This entry searches for the pressure at which the mean nearest-neighbour distance of AlIn2N3 (Cmc2_1) is 1.9704 Å, allowing 0.0030 Å. PBE calculations in GPAW supply the values. Runs are possible only at the following settings: 0, 5, 10 and 20 GPa.

I start at 0 GPa, which gives 2.0385 Å. So far the result is too high. It is known that pressure usually brings the atoms closer together. That points to 10 GPa as the next setting, and it gives 1.9999 Å.

The straight line through the two latest points crosses the target at roughly 17.6 GPa. At 20 GPa, the nearest setting, the value is 1.9694 Å. The result is within the tolerance, so no further runs are needed. The search took three runs in total.